For Zn6TeSe3S2 (Pm), we search for the share of Zn replaced by Mg that yields a density of 3.35 g/cm³, allowing a deviation of 0.10 g/cm³. Each trial is a calculation with r2SCAN in VASP. A run is possible at each of 0, 16.7, 50, 83.3 and 100 %, and these are the only settings we can use.

A first calculation at 0 % returns 5.04 g/cm³.

With the first setting at the end of the range giving a value that is too high, there is only one direction left in which to look. The search therefore continues with 50 %, which yields 3.98 g/cm³.

A linear estimate from the last two runs places the target at roughly 80 %, so the next run is at the nearest available setting, 83.3 %. It gives 3.35 g/cm³.

The result is close enough to the target value of 3.35 g/cm³ to fall within the tolerance, and the search is complete after three runs.